The task is to identify, among 14 crystals of the Cu3Au type, one with a Fermi velocity of 7.2 ×10⁵ m/s within 0.2 ×10⁵ m/s. Calculations with AM05 in VASP are carried out for one candidate at a time. The volume per atom of each candidate is known from earlier calculations and is listed below.

```
candidate  volume per atom (Å³)
YPt3                       16.7
HfRh3                      14.6
NiPt3                      13.9
YPd3                       16.7
V3Ag                       13.9
TaCo3                      11.5
V3Pd                       13.5
AlIr3                      13.9
Ni3Si                      10.3
GaIr3                      14.0
V3Zn                       13.0
YPb3                       27.9
Co3Pt                      11.6
LaPd3                      17.8
```

Within crystals of the Cu3Au type, earlier results suggest that the Fermi velocity is mostly higher where the volume per atom is larger. The candidates are chosen with this in mind.

The first candidate is GaIr3, whose Fermi velocity comes out as 3.0 ×10⁵ m/s.

The last result is too low, so a crystal with a larger volume per atom was taken next: LaPd3, with a volume per atom of 17.8 Å³. It gave 7.2 ×10⁵ m/s.

This crystal is therefore the one sought, and the search is concluded after two runs.